**Steering the lattice parameter c of LaTiSO2 (P4/mmm) with the pressure**

At what pressure does the lattice parameter c of LaTiSO2 (P4/mmm) reach 4.727 Å, within 0.009 Å? Calculations with PBE in VASP 6.6.1 answer the question. The calculations could be run only at 0, 4, 8 and 12 GPa.

We start at 0 GPa. The result is 4.796 Å. A known effect guides the next step: pressure usually shortens the lattice parameters. The value so far is too high. So the search moves to 4 GPa. That run gives 4.727 Å. This result is close enough to the target of 4.727 Å. The search is over after two runs.